I looked for the biaxial strain in the (100) plane at which the density of BPO4 (I-4) reaches 2.76 g/cm³, within 0.01 g/cm³, by calculating it with MACE-MPA-0+D3(BJ) in MACE. Only 0, +1, +2 and +3 % can be used as settings.

I started at +3 %, which gives 2.60 g/cm³.

At this point the result was too low. It is known that stretching a crystal usually lowers its density, so the next run used +1 % and gave 2.71 g/cm³.

A straight line through the last two runs reaches the target at about +0.1 %. The nearest available setting is 0 %, which gives 2.76 g/cm³.

This is within the tolerance of the target, so I stopped the search here.